Screening crystals that contain nitrogen by band gap

Among 8 crystals that contain nitrogen, we seek one with a band gap of 4.302 eV, allowing a deviation of 0.030 eV. Each candidate is calculated separately with MS2, using VASP. The calculations start from crystal structures that had previously been relaxed with PBE. The table below gives the mean atomic mass of each candidate, which was already known before the search began.

```
candidate,structure,mean atomic mass (u)
YN,rock salt,51
Sc4Al2GaN7,I4mm,29
Al7BN8,P3m1,19
TiMoN,I4_1md,53
Ga3InN4,Pm,48
Ti2IN,P-6m2,59
ScGaInN3,P3m1,45
MgSiN2,P-6m2,20
```

The choice of candidates followed a trend seen in earlier results for crystals that contain nitrogen, where a higher mean atomic mass mostly comes with a smaller band gap.

Calculating Sc4Al2GaN7 first yields a band gap of 0.648 eV.

The result is too low. A crystal with a lower mean atomic mass is chosen next, namely Al7BN8, with 19 u, and the calculation gives 4.304 eV.

This crystal is the one that was looked for, and the search stopped here.